Calculations with PET-MAD-S 1.6 in UPET 0.3.1 show at which biaxial strain in the (001) plane the density of Nb2W3 (Fmmm) comes to 14.18 g/cm³, within 0.05 g/cm³. The calculations can be done at -3, -1.5, 0, +1.5 and +3 % only.

We start at 0 %. The result is 14.63 g/cm³. A value that is too high calls for a change of setting. Since stretching a crystal usually lowers its density, the change went toward +1.5 %. This gave 14.39 g/cm³. A linear estimate from the last two runs points to about +2.8 %. We run the closest setting, +3 %, and get 14.17 g/cm³. This is close enough to the target of 14.18 g/cm³. The search stops here.